# Searching crystals that contain aluminium for a wanted Young's modulus

Which of 14 crystals that contain aluminium has a Young's modulus of 38 GPa, within 5 GPa? The Young's modulus is calculated with SevenNet-l3i5 in SevenNet, one candidate at a time. For each candidate, the volume per atom was obtained in earlier calculations. The values are collected here.

| candidate | volume per atom (Å³) |
|---|---|
| Li4Al3GaO8 (P1) | 10.6 |
| AlFeN2O8 (C2) | 10.9 |
| Ba2AlAs (Amm2) | 34.8 |
| AlIn3N4 (P-43m) | 14.5 |
| Sr2TaAlO6 (P4/mcc) | 12.3 |
| Al2NiRu (P4/mmm) | 13.1 |
| AlIn3Bi4 (P-43m) | 38.9 |
| Al4CoNi2Ir (Pmmm) | 12.5 |
| AlInTe2 (R-3m) | 29.3 |
| Al3BiO6 (Cm) | 12.2 |
| Al3In2CuO8 (Cm) | 11.4 |
| Hf8Al3Ga (P422) | 20.2 |
| Sc2AlGaN4 (Pm) | 12.8 |
| Zn2AlInP2S2 (R3m) | 22.1 |

To pick the next candidate, we use a trend seen in earlier results for crystals that contain aluminium: a larger volume per atom mostly comes with a lower Young's modulus.

1. The search begins with Sc2AlGaN4, whose Young's modulus is 143 GPa.
2. The result is too high, so the search moves to a larger volume per atom. For Ba2AlAs, with 34.8 Å³, the value is 36 GPa.

Since the result lies within the tolerance, the search is over and this crystal is the one sought.